Among 10 crystals of four elements, which one reaches an effective electron mass of 0.25 mₑ, to within 0.04 mₑ? Candidates are calculated one by one with r2SCAN+rVV10 in the unnamed plane-wave code. Before these calculations, all structures were relaxed with PBEsol. Earlier calculations already give the minimum direct gap for every candidate. These values are collected in the following table.

```json
[
  {"candidate": "ZnHgPb2S4", "structure": "Cm", "minimum direct gap (eV)": 1.2},
  {"candidate": "Y2AlGaO6", "structure": "R3", "minimum direct gap (eV)": 5.8},
  {"candidate": "Zr2Hf2TiO10", "structure": "R-3m", "minimum direct gap (eV)": 2.5},
  {"candidate": "Sc3Ga2InN6", "structure": "Cm", "minimum direct gap (eV)": 1.9},
  {"candidate": "Ge2PbTe2Se", "structure": "P1", "minimum direct gap (eV)": 0.8},
  {"candidate": "TaAl2SbO8", "structure": "Cm", "minimum direct gap (eV)": 3.8},
  {"candidate": "Zr2TiPb3O9", "structure": "Amm2", "minimum direct gap (eV)": 3.3},
  {"candidate": "La2ScAlO6", "structure": "P4/mmm", "minimum direct gap (eV)": 3.4},
  {"candidate": "Sr3Zr2TiO9", "structure": "Cmmm", "minimum direct gap (eV)": 3.3},
  {"candidate": "BaHfIn2O6", "structure": "P4/mmm", "minimum direct gap (eV)": 2.2}
]
```

For crystals of four elements, earlier results suggest that a larger minimum direct gap mostly goes with a larger effective electron mass, and the choice of candidates follows this.

First candidate: Y2AlGaO6, with an effective electron mass of 0.82 mₑ. That is too high, so the next candidate should have a smaller minimum direct gap: TaAl2SbO8, with 3.8 eV. It gives 0.57 mₑ. A linear estimate from the last two results gives a minimum direct gap of about 1.2 eV. The closest remaining candidate is ZnHgPb2S4 (1.2 eV). Its result is 0.27 mₑ. With this, the crystal that meets the target of 0.25 mₑ is found, and the search ends.